Determination of the biaxial strain in the (100) plane that sets the mean nearest-neighbour distance of Ag3Pd3Sn2 (Pmm2)

The aim is to find the biaxial strain in the (100) plane at which Ag3Pd3Sn2 (Pmm2) has a mean nearest-neighbour distance of 2.7874 Å, within 0.0030 Å. The mean nearest-neighbour distance is calculated with PET-MAD-S 1.6 in UPET 0.3.1. Runs are possible only at the following settings: -2.4, -1.6, -0.8 and 0 %.

At 0 %, the first calculation yields 2.8229 Å.

The current value is too high. Since stretching a crystal usually moves its atoms apart, the next run moves to -0.8 %, which gives 2.8049 Å.

The last two runs define a straight line that meets the target at about -1.58 %. At -1.6 %, the nearest setting available, the result is 2.7872 Å.

The result matches 2.7874 Å within the tolerance. The search ends here.